Finding the biaxial strain in the (110) plane that gives GaAlAs2 (P-4m2) a target band gap

At which biaxial strain in the (110) plane does the band gap of GaAlAs2 (P-4m2) reach 0.47 eV, within 0.02 eV? You answer this with PBE calculations in VASP. For this task, you pick your runs from -3, -1.5, 0, +1.5 and +3 % and from nothing else.

You start at 0 % and obtain 0.85 eV.

That is too high, and one run does not show which way to go, so the second run uses +3 %. It gives 0.46 eV.

This lies within the tolerance, so the search stops.

If you interpolate between the runs, you get about +2.92 % for exactly 0.47 eV.